### Finding the strain along [100] under uniaxial stress that gives Al2GaInN4 (Pm) a chosen band gap

At which strain along [100] under uniaxial stress does the band gap of Al2GaInN4 (Pm) reach 1.482 eV, to within 0.008 eV? Calculations with PBEsol in ABINIT are used to find out. Calculations can be run only at the following settings: -0.75, 0, +0.75 and +1.5 %.

Starting at +0.75 %, we obtain 1.544 eV. That is too high, and one run does not show which way to go, so a second run is made at -0.75 %. It gives 1.655 eV. The last two points, joined by a straight line, reach the target at about +1.59 %. The closest available setting, +1.5 %, gives 1.485 eV. The result falls within the tolerance, so no further runs are needed. In all, three runs were made.